# Target volume per atom for SiO2 (P3_221): a scan over biaxial strain in the (0001) plane

At which biaxial strain in the (0001) plane does SiO2 (P3_221) have a volume per atom of 12.53 Å³, to within 0.02 Å³? We address this with PET-MAD-S 1.6 calculations in UPET 0.3.1. Runs were possible only at the settings -1, -0.5, 0, +0.5 and +1 %.

At 0 %, the calculation yields 12.64 Å³. The value obtained so far is too high. Since stretching a crystal usually gives it more volume, the search moves to -1 %. This run gives 12.43 Å³. A straight line through the last two runs reaches the target at about -0.52 %. The nearest available setting is -0.5 %. It gives 12.54 Å³. This value meets the target of 12.53 Å³ within the tolerance. The search is complete.